This experiment searches 10 films that contain phosphorus for an ionisation energy of 5.29 eV, allowing 0.09 eV either way. Each candidate is calculated separately with PBE+D3, using CP2K. The geometries come from a prior relaxation with PBEsol, a method other than the one used for the properties. Before the search starts, the band gap of the candidates is already available from earlier calculations. The values are collected here.

| candidate | crystal structure | film | band gap (eV) |
|---|---|---|---|
| BaLiGaP2(100) | I-4m2 | 4.0 Å | 1.00 |
| In3Sb2P(10-10) | – | 12 Å, P at the surface | 0.42 |
| Al2Ga3P5(11-20) | R3m | 3.9 Å | 2.02 |
| MgGeAsP(11-20) | R3m | 8.0 Å | 0.40 |
| Al5As2P3(100) | Imm2 | 3.9 Å | 2.20 |
| Ba2Ag2BiP(11-20) | P-6m2 | 9.4 Å | 0.58 |
| AlInAsP(11-20) | P3m1 | 6.1 Å | 0.84 |
| GaP(110) | zinc blende | 15.4 Å | 1.10 |
| GaIn4As2P3(11-20) | R3m | 6.2 Å | 0.50 |
| Al2AsP(11-20) | R3m | 9.9 Å | 0.86 |

A guide for the search comes from earlier results for films that contain phosphorus. Within this group, a larger band gap mostly goes with a higher ionisation energy.

The first run is for MgGeAsP(11-20) and gives 4.95 eV. The result lies below the target, which points to a larger band gap. The next candidate is Ba2Ag2BiP(11-20), with 0.58 eV, and it gives 3.53 eV. The rule of thumb fails for Ba2Ag2BiP(11-20), whose result moved away from the target. The band gap is not all that counts, and further candidates are tried. Because the last result falls short of the target, Al5As2P3(100) is taken next for its larger band gap of 2.20 eV. Its result is 6.10 eV. The value is too high. We move to a smaller band gap and take Al2Ga3P5(11-20) (2.02 eV), which gives 5.95 eV. Joining the last two results by a straight line gives a band gap of roughly 1.23 eV for the target. The nearest candidate left is GaP(110) (1.10 eV), and it gives 5.34 eV. GaP(110) meets the target of 5.29 eV with 5.34 eV, after five runs.